This section looks for a crystal among 14 crystals of two elements whose volume per atom is 8.57 Å³, within 0.80 Å³. Candidates are calculated one after another with rVV10 in VASP 6.6.1. The following table lists the known mean atomic mass of each candidate.

```
candidate        mean atomic mass (u)
ReW2 (Fmmm)                       185
BN (Fmm2)                          12
AlS (P6_3/mmc)                     30
As2Te3 (R-3m)                     107
FePd2 (P-3m1)                      90
SnTe (Pnma)                       123
TiC (rock salt)                    30
CoCl2 (C2/m)                       43
Al2Pt (I4/mmm)                     83
Ti3Ag (Pm-3n)                      63
NbTe2 (R3m)                       116
BN (R3m)                           12
NiCl2 (P4/mmm)                     43
PdTe2 (Pa-3)                      121
```

Guided by earlier results for crystals of two elements, the search assumes that a higher mean atomic mass mostly means a larger volume per atom.

A first calculation for NbTe2 yields a volume per atom of 28.09 Å³. That is too high, so a crystal with a lower mean atomic mass comes next: BN (Fmm2), with 12 u. It gives 9.10 Å³. This crystal is the one that was looked for, found after two runs.